This section looks for a volume per atom of 12.4 Å³, to within 0.6 Å³, among 12 crystals of space group C2/m. The volume per atom of each candidate is computed separately with HSE06 in VASP. The mean atomic mass of each candidate is already known and is listed below.

```
candidate  mean atomic mass (u)
Sc5GaN6                    31.5
KTlO                       86.5
Ba2TaBiO6                  76.1
Mg2GeSnO6                  33.6
LaScAu2O4                  80.2
LaYSi2O7                   36.0
LaAlAu2O4                  78.0
MgVSe2                     58.3
ZrHf2TiO8                  52.0
SiO2                       20.0
CdPb4Te5                  157.9
V2Zn2O7                    31.3
```

The choice is guided by earlier results for crystals of space group C2/m, in which a higher mean atomic mass mostly coincides with a larger volume per atom.

We start with LaYSi2O7, which gives 13.7 Å³. The result exceeds the target. The next candidate therefore has a lower mean atomic mass: V2Zn2O7 (31.3 u), which gives 12.6 Å³. The search ends with V2Zn2O7, whose value of 12.6 Å³ meets the target after two runs.